# Crystals that contain tellurium: locating a crystal with a prescribed minimum direct gap

Among 9 crystals that contain tellurium, the aim was to find one with a minimum direct gap of 0.724 eV within 0.090 eV. The minimum direct gap was calculated for one candidate at a time with PBE in ABINIT 10.8.3. The geometries used here were taken from earlier relaxations with LDA. The search was guided by the known mean atomic mass of each candidate, given in the table below.

```
candidate          mean atomic mass (u)
Zn6TeSe3S2 (P3m1)                    68
Tl2TeCl6 (Fm-3m)                     83
K2TeCl6 (Fm-3m)                      46
Mg6TeSe3S2 (P3m1)                    48
SnPbTeSe (P3m1)                     133
Rb2TeCl6 (Fm-3m)                     57
Cd2TeSe (P3m1)                      108
Cs2TeCl6 (Fm-3m)                     67
Zn2TeSe (P3m1)                       84
```

For crystals that contain tellurium, previous results indicated that a higher mean atomic mass was mostly accompanied by a smaller minimum direct gap. This trend was used to choose the next candidate. The first candidate was Rb2TeCl6, for which the minimum direct gap came out as 2.657 eV. The result was too high, so a crystal with a higher mean atomic mass was chosen next: Cd2TeSe, with a mean atomic mass of 108 u. It gave 0.352 eV. The value was below the target. A crystal with a lower mean atomic mass, Zn2TeSe at 84 u, was calculated next and yielded 0.678 eV. This value agreed with the target of 0.724 eV within the tolerance, and the crystal was taken as the one sought.